**Determination of the share of In replaced by Al that gave ScInN2 (C2/m) the wanted formation energy**

For ScInN2 (C2/m), the share of In replaced by Al was sought at which the formation energy equalled -0.9229 eV/atom to within 0.0300 eV/atom. All runs used PBEsol in VASP. The available runs covered 0, 33.3, 66.7 and 100 %, and nothing in between or beyond.

Run one was done at 100 % and gave -1.6104 eV/atom. Since the first run was already at the limit of the range and gave too low a value, the remaining settings all lay in one direction. 33.3 % was selected next. Result: -1.1384 eV/atom. A straight-line estimate through the last two results gave roughly 3 %. Rounded to the nearest available setting, 0 %, this yielded -0.9200 eV/atom. That value lay within the tolerance, and the search was closed.